**Search over thickness of a film with (11-20) faces for a wanted ionisation energy of InCdSbS (R3m)**

At which thickness of a film with (11-20) faces does the ionisation energy of InCdSbS (R3m) reach 5.261 eV within 0.030 eV? Determined by calculations with HSE06 in VASP. Prior structure relaxation: r2SCAN. The available settings are limited to 4.4, 6.6, 8.8 and 11 Å.

Run 1 at 8.8 Å: 5.482 eV.

Too high, direction unknown from one run. Second run at 11 Å gives 5.277 eV. That matches 5.261 eV within tolerance, and the search stops here, after two runs.